## Tuning the shortest interatomic distance of AgI (rock salt) by isotropic strain

We determine the isotropic strain at which the shortest interatomic distance of AgI (rock salt) reaches 2.87 Å, within 0.01 Å, using PBEsol calculations in the unnamed code. Calculations are available only at -4.02, -0.7, 0 and +3.29 %.

A first run at 0 % returns 2.99 Å. The value so far is too high. Since stretching the lattice lengthens the bonds, the next run used -0.7 %, which gave 2.97 Å. A straight line through the last two runs reaches the target at about -4.20 %. The nearest available setting, -4.02 %, gives 2.87 Å. With this, the search for 2.87 Å is complete after three runs.